For SiGe (P-6m2), the task is to tune the biaxial strain in the (10-10) plane until the maximum zone-centre phonon frequency without LO shift is 452 cm⁻¹ to within 1 cm⁻¹. The calculations were done with PBE in VASP 6.6.1. For reference, the setup only allows runs at -1.5, -1, -0.5 and 0 %.

Starting at -1 %, the result is 464 cm⁻¹. Too high. With only one point it isn't clear which way to move, so I tried -1.5 % next and got 469 cm⁻¹. From the last two runs, a linear estimate gives about +0.20 %. The next run is at 0 %, the closest setting available, and it gives 452 cm⁻¹. That sits within the tolerance of the target, so no further runs are needed. Total: three runs.